# A search over crystals with the zinc-blende structure for a set maximum zone-centre phonon frequency without LO shift

Which crystal has a maximum zone-centre phonon frequency without LO shift of 257.0 cm⁻¹, within 20.0 cm⁻¹? There are 13 crystals with the zinc-blende structure to choose from. We calculate the maximum zone-centre phonon frequency without LO shift for one at a time, with PET-OMat-S in UPET 0.3.1.

Each candidate's mean nearest-neighbour distance is known from earlier calculations and is shown in the table.

| candidate | mean nearest-neighbour distance (Å) |
|---|---|
| ZnSe | 2.4854 |
| AlAs | 2.4825 |
| MgTe | 2.8203 |
| AgI | 2.8701 |
| ZnS | 2.3588 |
| NiN | 1.8692 |
| AgSe | 2.5835 |
| TiGe | 2.5320 |
| BN | 1.5685 |
| CdSe | 2.6879 |
| GaGe | 2.5200 |
| GePb | 2.7927 |
| CuCl | 2.3397 |

What do earlier results tell us? For crystals with the zinc-blende structure, the maximum zone-centre phonon frequency without LO shift is mostly lower when the mean nearest-neighbour distance is larger. We pick candidates with this in mind.

We start with AgSe. The result is 153.2 cm⁻¹. We are too low. A crystal with a smaller mean nearest-neighbour distance should help. AlAs has 2.4825 Å and gives 347.4 cm⁻¹. Draw a straight line through the last two points. It meets the target near a mean nearest-neighbour distance of 2.5295 Å. The closest remaining candidate is TiGe (2.5320 Å). The result is 246.3 cm⁻¹. The search ends here, since this crystal is the one we looked for.